Locating the share of Ti replaced by Zr at which TiN (rock salt) attains a given lattice parameter a

Using PBEsol in VASP 6.6.1, we determined the share of Ti replaced by Zr required for the lattice parameter a of TiN (rock salt) to equal 4.23 Å within 0.01 Å. Runs are available at 0, 6.25, 12.5 and 25 % and at no other settings.

The first calculation, at 12.5 %, gave 4.26 Å. As this exceeds the target and the direction of change was not yet known, we performed a further calculation at 6.25 %, which yielded 4.23 Å. With this value inside the tolerance, the search was concluded.